# Finding the pressure at which Co2SO (P-6m2) reaches a target mean nearest-neighbour distance

The question addressed here is which pressure brings the mean nearest-neighbour distance of Co2SO (P-6m2) to 2.1256 Å, to within 0.0010 Å, and it is answered by a series of PBEsol calculations with VASP 6.6.1. Only the settings 0, 2.5, 5 and 10 GPa are admissible in the runs, which means that the search proceeds over these values alone.

The search opens with a run at 0 GPa, which gives 2.1523 Å.

As the current result is too high and pressure usually brings the atoms closer together, the search continues on the side this indicates, with 5 GPa. That run gives 2.1376 Å.

The linear estimate from the last two runs places the target at roughly 9.1 GPa, so the next run is made at 10 GPa, the nearest setting available. It gives 2.1249 Å.

The result therefore agrees with the target of 2.1256 Å within the tolerance, and no further runs are needed.

Below, the runs are listed one by one in the order in which they were made.

| pressure (GPa) | mean nearest-neighbour distance (Å) |
|---|---|
| 0 | 2.1523 |
| 5 | 2.1376 |
| 10 | 2.1249 |